## Tuning the mean nearest-neighbour distance of SrTiBePb2 (P4/nmm) through the biaxial strain in the (001) plane

We look for the biaxial strain in the (001) plane that gives SrTiBePb2 (P4/nmm) a mean nearest-neighbour distance of 2.8477 Å, within 0.0020 Å, using PBE calculations in Quantum ESPRESSO 7.5. The available runs cover -1.5, -0.75, 0, +0.75 and +1.5 % and nothing in between.

A first run at 0 % returns 2.8564 Å.

The value so far is too high. Since stretching a crystal usually moves its atoms apart, the next setting to try is -0.75 %, which gives 2.8484 Å.

This lies close enough to the target to end the search.